At which biaxial strain in its plane does the mean nearest-neighbour distance of NbSe2 (single layer) come to 2.594 Å, within 0.002 Å? We find out with PBEsol in VASP 6.6.1. Our data set gives results at -2.4, -1.2, 0, +1.2 and +2.4 % only.

Run one uses 0 % and yields 2.588 Å.
Physics points the way here: stretching a crystal usually moves its atoms apart. With the value too low, we pick +1.2 %. The result is 2.597 Å.
We find no suitable setting. The target of 2.594 Å falls between the results for the neighbouring settings 0 % and +1.2 %. Both lie outside the tolerance. Of the two, +1.2 % comes closest with 2.597 Å. Interpolating in a straight line, we estimate the target at about +0.8 %.